We search among 10 crystals that contain calcium for one with a volume per atom of 23.33 Å³ within 0.70 Å³, computing one candidate at a time with PBE in the unnamed plane-wave code.

The candidates and their known mean atomic mass are:

\begin{tabular}{lr}
\hline
candidate & mean atomic mass (u) \\
\hline
Ca4B3 (P4mm) & 28 \\
CaC6 (R-3m) & 16 \\
Ca2H5 (P2/m) & 12 \\
CaB6 (C2/m) & 15 \\
CaZn7 (P6/mmm) & 62 \\
CaTl2H2 (P-3m1) & 90 \\
CaOs (R-3m) & 115 \\
NaCa2 (P6/mmm) & 34 \\
CaH (rock salt) & 21 \\
Ca3B5 (P6/mmm) & 22 \\
\hline
\end{tabular}

Earlier results for crystals that contain calcium show that those with a higher mean atomic mass mostly have a larger volume per atom. This guides the choice of the next candidate.

The first candidate is CaH, and its volume per atom comes out as 17.03 Å³.

To raise the result, we pick CaZn7, whose mean atomic mass is higher at 62 u. The calculation gives 28.82 Å³.

A linear estimate from the last two results places the target near a mean atomic mass of 43 u. We take NaCa2, the closest remaining candidate at 34 u, and obtain 41.91 Å³.

With NaCa2 we move away from the target despite its mean atomic mass. We keep searching. Since the result is too high, we go to a lower mean atomic mass: Ca3B5, at 22 u, gives 16.30 Å³.

A straight line through the last two results puts the target at a mean atomic mass of about 25 u. Among the remaining candidates Ca4B3 comes nearest (28 u), and it gives 22.88 Å³.

This crystal is the one the search looks for, and the search ends after five runs.